**Biaxial strain in the (001) plane and the in-plane stress of SrTi2PbO6 (P4/mmm)**

At which biaxial strain in the (001) plane does SrTi2PbO6 (P4/mmm) reach an in-plane stress of -5.1 GPa, to within 0.9 GPa? This is settled by r2SCAN calculations run in the unnamed plane-wave code. We can run at -2.4, -1.2, +1.2 and +2.4 %, with nothing in between.

At +1.2 %, the first calculation returns 4.2 GPa. Result too high at this point. It is known that more stretching needs more tensile stress. Following that, -2.4 % was tried and gave -10.1 GPa. Fitting a straight line to the last pair of runs points to about -1.1 %. At -1.2 %, the nearest setting on offer, the result is -4.7 GPa. Close enough to -5.1 GPa. Done after three runs.